The question here is which of 11 crystals that contain silicon has a volume per atom of 13.58 Å³ to within 0.30 Å³. We calculate the volume per atom candidate by candidate with LDA, using Quantum ESPRESSO.

The table below gives the mean atomic mass of each candidate, which is known beforehand.

```
candidate	mean atomic mass (u)
Ti2Ni2SiGe (R3m)	52.31
SiSe2 (Cc)	62.01
LaSi6 (Cmcm)	43.92
Mo3Si5C8 (P3m1)	32.77
HfSiC2 (Pm)	57.65
PtRhSi (half-Heusler)	108.69
MoSi2C3 (P3m1)	31.36
HfSi5N8 (I-4)	30.78
SiO2 (P6_222)	20.03
NbSiC2 (P3m1)	36.25
Ti2VSi2 (P4/mbm)	40.57
```

Earlier work on crystals that contain silicon shows that their mean atomic mass and volume per atom mostly rise together: a higher mean atomic mass tends to mean a larger volume per atom. This informs our choice. The first candidate is SiSe2, with a volume per atom of 25.61 Å³. Since the value is too high, the next candidate should have a lower mean atomic mass. We chose SiO2, with 20.03 u, and found 13.52 Å³. This is close enough to 13.58 Å³ to satisfy the tolerance, and we take this crystal as the result.